## Biaxial strain in the (0001) plane as a control on the density of Ga4InSb5 (R3m)

This section traces a search for the biaxial strain in the (0001) plane at which the density of Ga4InSb5 (R3m) equals 5.587 g/cm³, within 0.020 g/cm³, based on PBEsol calculations performed in VASP. No settings other than -2, -1, 0, +1 and +2 % were considered in the runs.

The search opens with a run at -2 %, which gives 5.763 g/cm³. The current value is too high, and the physics offers a clear guide here: stretching a crystal usually lowers its density. Following this, the search turns to -1 %, where the value is 5.677 g/cm³.

From a linear estimate based on the last two runs, the target should lie near 0.0 %. A run at the nearest available setting, 0 %, gives 5.595 g/cm³. That result is close enough to the target, so no further runs are needed. In total the search took three runs.